For Zn5CdTeSe5 (Cm), the share of Zn replaced by Cu is sought at which the lattice parameter b comes to 4.0866 Å, with a tolerance of 0.0030 Å. Each run uses PET-OMat-S+D3(BJ) as implemented in UPET. The available runs are restricted to the settings 0, 6.67, 10 and 20 %.

The initial run is made at 20 % and gives 3.9904 Å. Because the initial run was made at the extreme setting and its value was too low, the search could continue in one direction only. At 10 % the value is 4.0784 Å.

The direction of the last step was correct, but the target was not reached. Continuing to 0 % gives 4.0973 Å. Drawing a straight line through the two most recent results gives about 5.7 % for the target. The run at 6.67 %, the nearest available setting, gives 4.0866 Å. With this result the target of 4.0866 Å is met within the tolerance, and the search ends.